For MgZn2SnO4 (C2/m) we are looking for the pressure that gives a lattice parameter c of 6.0595 Å, with a tolerance of 0.0100 Å. The calculations use r2SCAN in VASP 6.6.1. The settings we can run are 0, 4, 8 and 12 GPa, and those are the only ones available to us.

Starting at 0 GPa, we get 6.1645 Å. The result is too high. It helps to recall that pressure usually shortens the lattice parameters. Following that, we try 4 GPa, which gives 6.0527 Å. That is within the tolerance of the target, so the search ends here. An interpolation between the runs suggests that exactly 6.0595 Å is reached at about 3.76 GPa.